Using PBEsol in Quantum ESPRESSO, we look for the pressure that brings the change in volume per atom of AlP (zinc blende) to -2.950 %, with a tolerance of 0.400 %. The available settings are limited to 2, 4, 6 and 8 GPa.

The first calculation is done at 6 GPa. It comes out at -5.913 %.

Since the value is too low and one run shows no direction, we add a run at 8 GPa. It comes out at -7.543 %.

Drawing a straight line through the last two results, we expect the target near 2.4 GPa. We take the closest available setting, 2 GPa, and get -2.176 %.

The results at 2 GPa and 6 GPa enclose the target, so 4 GPa comes next. It yields -4.133 %.

The target of -2.950 % sits between the results for 2 GPa and 4 GPa, two neighbouring settings, but neither comes within the tolerance. The search therefore ends with no setting found. The closer result belongs to 2 GPa at -2.176 %, and a straight line between the two gives about 2.8 GPa as the point where the target would be met.